Finding the pressure that gives ZrMoO5 (I4mm) a chosen density

We look for the pressure that brings the density of ZrMoO5 (I4mm) to 3.54 g/cm³, allowing a tolerance of 0.05 g/cm³. The calculations use PBEsol in GPAW. Calculations are available only at 0, 4, 8 and 12 GPa, so the answer has to be one of these settings.

A first calculation at 0 GPa yields 3.31 g/cm³.

The value so far is too low. Since pressure raises the density, the next setting to try is 8 GPa, which gives 3.54 g/cm³. This is within the tolerance, so the search ends here.